**Films that contain fluorine: selection by ionisation energy**

The aim is to find, among 12 films that contain fluorine, one with an ionisation energy of 2.0 eV to within 0.2 eV. Candidates are calculated one after another using PBE in VASP.

Earlier calculations give the band gap of each candidate, as listed below.

```
candidate        crystal structure                    film  band gap (eV)
BaZnPF(100)                 P4/nmm                   8.3 Å            1.2
CsKF2(110)                  P4/mmm                   5.8 Å            4.3
LuYSe2F2(11-20)               R-3m                   8.1 Å            2.3
RbAsF6(11-20)                  R-3                   3.9 Å            5.3
SrZnPF(100)                      –  8 Å, Zn at the surface            1.3
RbAlF4(100)                 P4/mbm                  10.4 Å            6.0
LuF3(11-20)                  P-3m1                   7.7 Å            6.8
BaF2(010)                     Pnma                   4.1 Å            6.2
LiF(110)                 rock salt                   4.3 Å            5.6
RbNaTiF6(110)                F-43m                  12.0 Å            4.2
CsBiF6(11-20)                  R-3                   8.2 Å            3.0
CsLaNF(11-20)                  R3m                   5.8 Å            0.6
```

Previous results show a trend within films that contain fluorine: a larger band gap mostly goes with a higher ionisation energy. The search uses this to choose. The first candidate is LiF(110), with a calculated ionisation energy of 6.9 eV. The value is above the target. Moving to a smaller band gap, the search turns to BaZnPF(100) (1.2 eV), which gives 3.8 eV. Because the last result is too high, CsLaNF(11-20) is chosen next for its smaller band gap, 0.6 eV. It yields 1.9 eV. That crystal meets the target of 2.0 eV, and the search stops here.